Exercise: which of 11 crystals of two elements has a volume per atom of 25.6 Å³, within 0.6 Å³? The volume per atom is calculated one candidate at a time with LDA in GPAW. The mean atomic mass is already known for each candidate:

| candidate | mean atomic mass (u) |
|---|---|
| HgS (rock salt) | 116.3 |
| KI (rock salt) | 83.0 |
| ZnS (wurtzite) | 48.7 |
| ScGe (Cmcm) | 58.8 |
| CuI (zinc blende) | 95.2 |
| VSe2 (CdI2 type) | 69.6 |
| ScS (rock salt) | 38.5 |
| ZrB2 (P6/mmm) | 37.6 |
| TiC (rock salt) | 29.9 |
| TaF3 (ReO3 type) | 59.5 |
| TiPd (P4/mmm) | 77.1 |

Earlier results for crystals of two elements show that those with a higher mean atomic mass mostly have a larger volume per atom. This guides the choice of the next candidate.

1. The first candidate is ZnS. Its volume per atom comes out as 18.5 Å³.
2. This is too low, so a crystal with a higher mean atomic mass is tried next: VSe2, whose mean atomic mass is 69.6 u. It gives 18.2 Å³.
3. VSe2 does not follow the expected trend, and its result lies further from the target. Factors other than the mean atomic mass play a part. We continue. Since the result falls short of the target, we turn to a higher mean atomic mass and take CuI, with 95.2 u, which gives 25.6 Å³.

The search therefore ends with this crystal.